### Screening crystals of space group Fddd that contain sulfur for a target lattice parameter b

The task is to find, among 9 crystals of space group Fddd that contain sulfur, one whose lattice parameter b is 14.12 Å within 0.10 Å. Calculations use PET-MAD-S 1.6 in UPET, one crystal at a time.

The candidates and their known mean atomic masses:

| candidate | mean atomic mass (u) |
|---|---|
| K2TaAgS4 | 62 |
| K2LiVS4 | 33 |
| K2AgSbS4 | 55 |
| Na2SO4 | 20 |
| Rb2TaAgS4 | 73 |
| Rb2Pd3S4 | 69 |
| K2VAgS4 | 46 |
| K2NbAgS4 | 51 |
| Cs2TaAgS4 | 85 |

The choice is guided by earlier results for crystals of space group Fddd that contain sulfur: where the mean atomic mass is higher, the lattice parameter b is mostly larger as well.

For K2NbAgS4, the first candidate, the result is 13.35 Å.

That is too low, so a crystal with a higher mean atomic mass is next: K2TaAgS4, at 62 u. It gives 13.30 Å.

For K2TaAgS4, the result moved away from the target. Mean atomic mass does not tell the whole story, so the search continues. To bring the value up, Rb2TaAgS4 follows, whose mean atomic mass of 73 u is higher. Result: 13.65 Å.

To bring the value up, Cs2TaAgS4 follows, whose mean atomic mass of 85 u is higher. Result: 14.16 Å.

The match to 14.12 Å identifies this crystal as the one sought. Four runs were made in all.